**Selecting from crystals of space group Pm that contain silicon by density**

Which of 10 crystals of space group Pm that contain silicon has a density of 9.682 g/cm³? A deviation of up to 0.200 g/cm³ is accepted. The density is computed with SevenNet-0 in SevenNet 0.13.0, for one crystal after another. The search uses the known mean atomic mass of each candidate, given below.

| candidate | mean atomic mass (u) |
|---|---|
| Si2GeN4 | 26 |
| Zr2TiNbSi4 | 54 |
| Ni8Si3Ge5 | 57 |
| HfTiSiGe | 82 |
| Ti2NiPtSi2Ge2 | 69 |
| NiPt3Si3Ge | 100 |
| NiPdPt2Si4 | 83 |
| Co3PtSiGe | 79 |
| Hf2TiVSi4 | 71 |
| NiPtIr2Si4 | 94 |

Among crystals of space group Pm that contain silicon, a higher mean atomic mass mostly goes with a higher density. The search uses this to choose the next candidate.

NiPt3Si3Ge is calculated first. It gives 11.148 g/cm³. The value exceeds the target. A crystal with a lower mean atomic mass is chosen next: NiPdPt2Si4, at 83 u. It gives 9.554 g/cm³. Its result matches the target of 9.682 g/cm³ within the tolerance. This crystal is the one sought.